Crystals that contain sulfur: locating a crystal by its density

Among 9 crystals that contain sulfur, I searched for a density of 5.9 g/cm³ within 0.1 g/cm³, running PBEsol in VASP for one candidate at a time.

Candidates with their known mean atomic mass:

<table>
<tr><th>candidate</th><th>mean atomic mass (u)</th></tr>
<tr><td>Zn5TeS4 (I-4m2)</td><td>58</td></tr>
<tr><td>CdHg3Se2S2 (P3m1)</td><td>117</td></tr>
<tr><td>HfSnSO2 (P4/mmm)</td><td>72</td></tr>
<tr><td>LaYAl2S6 (R32)</td><td>47</td></tr>
<tr><td>CsReS4 (I4_1/amd)</td><td>75</td></tr>
<tr><td>MgZn3S4 (I-42m)</td><td>44</td></tr>
<tr><td>Al2Ag2SO3 (C2)</td><td>44</td></tr>
<tr><td>Mg3Hg3SeS5 (P31m)</td><td>76</td></tr>
<tr><td>Hg5Se4S (I-4m2)</td><td>135</td></tr>
</table>

In crystals that contain sulfur, the mean atomic mass and density have mostly moved together in earlier results: a higher mean atomic mass, a higher density. That is used to pick the next candidate.

The calculated density of HfSnSO2, the first candidate, is 7.1 g/cm³.

Too high. Moving to a lower mean atomic mass, I ran LaYAl2S6 (mean atomic mass 47 u) and got 4.0 g/cm³.

Linear estimate from the last two points: mean atomic mass about 62 u. Nearest candidate left: Zn5TeS4 at 58 u. Result: 4.6 g/cm³.

Nothing found. Going by the data collected and the rule the search follows, the window for mean atomic mass is 58 u to 72 u, and no remaining candidate sits inside it. The nearest value came from HfSnSO2: 7.1 g/cm³.